I want to find the pressure at which TiWSe2S2 (P3m1) has a lattice parameter c of 11.7977 Å, within 0.0300 Å. For this, I run vdW-DF-cx calculations in SIESTA 5.4.2. I can run the calculations only at the following settings: 0, 1.5, 3 and 6 GPa.

The first run, at 0 GPa, gives 11.9812 Å.
So far the value is too high. It is known that pressure usually shortens the lattice parameters. I therefore choose 3 GPa as the next setting and obtain 11.6457 Å.
The linear estimate from the last two runs is about 1.6 GPa. The closest setting is 1.5 GPa. It gives 11.7846 Å.
This is close enough to 11.7977 Å, so no further run is needed.